## The band gap on the k-point mesh of crystals that contain germanium: locating a target value

Calculations with PBE+U in VASP are used to search 13 crystals that contain germanium for one with a band gap on the k-point mesh of 2.69 eV, within 0.10 eV. Only one candidate is calculated at a time. Gaps under 0.1 eV are given as zero.

Values of mean atomic mass, already available for all candidates, are listed here.

```json
[
  {"candidate": "EuMg3Ge3", "structure": "Cmcm", "mean atomic mass (u)": 63.25},
  {"candidate": "SrVGeO4", "structure": "Pnma", "mean atomic mass (u)": 39.31},
  {"candidate": "Zn7FeGe4O16", "structure": "P-1", "mean atomic mass (u)": 37.86},
  {"candidate": "Ba3Co2Ge4O14", "structure": "C2", "mean atomic mass (u)": 45.41},
  {"candidate": "K2Co2Ge2O7", "structure": "Ama2", "mean atomic mass (u)": 34.87},
  {"candidate": "EuAu3Ge", "structure": "P4/nmm", "mean atomic mass (u)": 163.10},
  {"candidate": "EuDy3Pd4Ge4", "structure": "Pmmn", "mean atomic mass (u)": 112.97},
  {"candidate": "EuMn6Ge2Sn4", "structure": "P6/mmm", "mean atomic mass (u)": 84.75},
  {"candidate": "VGe2O4", "structure": "P4_2/mbc", "mean atomic mass (u)": 37.17},
  {"candidate": "Sr2Fe2GeO7", "structure": "P2_1", "mean atomic mass (u)": 39.30},
  {"candidate": "Gd5Ge2B8", "structure": "P4/mbm", "mean atomic mass (u)": 67.87},
  {"candidate": "Eu2Co4Si3Ge", "structure": "P4mm", "mean atomic mass (u)": 69.65},
  {"candidate": "CaV2GeO8", "structure": "C2/c", "mean atomic mass (u)": 28.55}
]
```

Among crystals that contain germanium, a higher mean atomic mass has mostly been found to go with a smaller band gap on the k-point mesh. The choice of candidates is guided accordingly.

The first candidate is EuMg3Ge3, and its band gap on the k-point mesh is found to be 0.00 eV.

This is too low, so a crystal with a lower mean atomic mass is taken next: CaV2GeO8, whose mean atomic mass is 28.55 u. It gives 2.85 eV.

The linear estimate from the last two results is a mean atomic mass of about 30.50 u. Since K2Co2Ge2O7, at 34.87 u, is the closest candidate remaining, it is calculated next, giving 2.33 eV.

On the basis of the results obtained and the rule used to guide the search, the required crystal is expected to have a mean atomic mass between 28.55 u and 34.87 u. None of the candidates not yet calculated falls within this interval. The closest value found is that of CaV2GeO8, 2.85 eV, and the search is therefore ended after three runs.